Among 14 crystals of two elements, a crystal with a density of 3.0 g/cm³, within 0.2 g/cm³, was sought. Candidates were calculated one after another with PET-OMat-S in UPET 0.3.1.

The following table lists the known mean atomic mass of each candidate.

<table>
<tr><th>candidate</th><th>structure</th><th>mean atomic mass (u)</th></tr>
<tr><td>TiB</td><td>P4/mmm</td><td>29.3</td></tr>
<tr><td>Si4Sn</td><td>Imma</td><td>46.2</td></tr>
<tr><td>MnFe3</td><td>Fm-3m</td><td>55.6</td></tr>
<tr><td>SnSe</td><td>P4_2/mmc</td><td>98.8</td></tr>
<tr><td>Fe2N</td><td>P-3m1</td><td>41.9</td></tr>
<tr><td>Al2Pd3</td><td>I4/mmm</td><td>74.6</td></tr>
<tr><td>Nb3Ge</td><td>Cu3Au type</td><td>87.8</td></tr>
<tr><td>Al7Te10</td><td>R32</td><td>86.2</td></tr>
<tr><td>SiGe2</td><td>C2/m</td><td>57.8</td></tr>
<tr><td>ZrNi</td><td>CsCl type</td><td>75.0</td></tr>
<tr><td>Co2Cu</td><td>I4/mcm</td><td>60.5</td></tr>
<tr><td>TaW4</td><td>C2/m</td><td>183.3</td></tr>
<tr><td>BP</td><td>wurtzite</td><td>20.9</td></tr>
<tr><td>Ga3Pb</td><td>Cu3Au type</td><td>104.1</td></tr>
</table>

Earlier results for crystals of two elements showed that those with a higher mean atomic mass mostly had a higher density, and this guided the choice of candidates. The first candidate was Al7Te10, whose density came out as 4.2 g/cm³. The result was too high. A candidate with a lower mean atomic mass was therefore chosen, Al2Pd3 at 74.6 u, and it gave 8.4 g/cm³. The result for Al2Pd3 moved away from the target, against the rule of thumb, which showed that the mean atomic mass was not all that mattered. The search was continued. To bring the value down, the search moved to a lower mean atomic mass: TiB, with 29.3 u, gave 4.6 g/cm³. The value exceeded the target, and BP, whose mean atomic mass of 20.9 u was lower, was calculated next. It gave 2.9 g/cm³. With this result the crystal being looked for had been found, after four runs.